**The volume per atom of crystals of three elements and the search for a wanted value**

The aim of this search is to find which of 12 crystals of three elements has a volume per atom of 26.53 Å³, within 0.60 Å³. The volume per atom is calculated with PBEsol in VASP 6.6.1 for one candidate at a time.

The mean atomic mass of every candidate is already known and is listed in the following table.

| candidate | mean atomic mass (u) |
|---|---|
| Cd3HgS4 (P-43m) | 83.3 |
| Li2CuP (Cmcm) | 27.1 |
| SmLuCl6 (P-6) | 67.3 |
| Cd2SeS (Pmc2_1) | 84.0 |
| Ti3GeO8 (Cm) | 28.7 |
| In3Ni2Au (Cccm) | 109.8 |
| Mg3CdSe4 (P-43m) | 62.7 |
| TiGaCo2 (P4/mmm) | 58.9 |
| Y3GaN4 (P-43m) | 49.1 |
| GaAgSe2 (P-4m2) | 83.9 |
| Mg3HgS4 (P-4m2) | 50.2 |
| AlMo2N3 (R32) | 43.5 |

The choice was guided by a trend seen in earlier results for crystals of three elements, namely that a higher mean atomic mass mostly comes with a larger volume per atom.

As a starting point, Mg3HgS4 is calculated, giving a volume per atom of 23.22 Å³. As this is below the target, the next candidate is Mg3CdSe4, whose mean atomic mass of 62.7 u is higher. Its calculation yields 26.64 Å³. This crystal is therefore the one that was sought, found after two runs.